Among 11 crystals of space group C2/c that contain oxygen, one with a band gap of 1.021 eV, within 0.100 eV, is wanted. The calculations are done with PBE in ABINIT, candidate by candidate.

Before the search begins, the mean atomic mass is known for every candidate. The table lists these values.

```
candidate,mean atomic mass (u)
Li2ZrO3,25.5
LiBiO3,52.8
SiO2,20.0
SnO2,50.2
LiNbO3,29.6
GeO2,34.9
CaGa4O7,35.9
NaSbO2,44.2
Cs4SnO4,79.4
Li6Hf2O7,34.0
NaInSi2O6,29.0
```

In earlier results for crystals of space group C2/c that contain oxygen, the mean atomic mass and the band gap mostly move in opposite directions, so a higher mean atomic mass points to a smaller band gap. This guides the choice.

A first calculation for LiNbO3 gives 3.621 eV. The value lies above the target. We therefore choose a crystal with a higher mean atomic mass, namely LiBiO3 (52.8 u), which gives 0.933 eV. This crystal is the one we were looking for, so the search ends after two runs.